**Searching crystals that contain molybdenum for a chosen linear thermal expansion coefficient at 300 K**

Here is our question. Which of 10 crystals that contain molybdenum has a linear thermal expansion coefficient at 300 K of 7.65 ×10⁻⁶/K, within 0.40 ×10⁻⁶/K? We calculate the linear thermal expansion coefficient at 300 K for one candidate at a time, using PBEsol in VASP 6.6.1. Before we start, let us look at what is known. Earlier calculations provide the formation energy of each candidate. The table lists them.

```
candidate  structure  formation energy (eV/atom)
AlMoB           Cmcm                      −0.487
MoGe2         I4/mmm                      −0.237
WMo3          P4/mmm                      −0.006
Ba2WMoO8         I-4                      −2.669
NbMo            Cmme                      −0.063
MoPbO4        I4_1/a                      −1.887
WMoC2          P-3m1                      −0.048
BaMo2PbO8        I-4                      −2.257
W3Mo           Fm-3m                      −0.005
MoSi2         P6_222                      −0.576
```

Earlier results for crystals that contain molybdenum show a trend. Those with a higher formation energy mostly have a smaller linear thermal expansion coefficient at 300 K. We use this to guide our choice.

1. Let us begin with WMo3. Its linear thermal expansion coefficient at 300 K is 4.89 ×10⁻⁶/K.
2. The target is higher than this. We move to a crystal with a lower formation energy. That is AlMoB, at −0.487 eV/atom. The result is 6.73 ×10⁻⁶/K.
3. A straight line through the last two results puts the target at a formation energy of about −0.727 eV/atom. Of the remaining candidates, MoSi2 comes nearest (−0.576 eV/atom), and it gives 6.89 ×10⁻⁶/K.
4. This result is too low. So we pick a crystal with a lower formation energy. We choose MoPbO4, whose formation energy is −1.887 eV/atom. It gives 15.77 ×10⁻⁶/K.

This search ends without finding the wanted crystal. The results so far narrow the formation energy down to a range. The search rule narrows it in the same way. That range runs from −1.887 eV/atom to −0.576 eV/atom. No untried candidate has a formation energy inside it. The closest we came was MoSi2, at 6.89 ×10⁻⁶/K.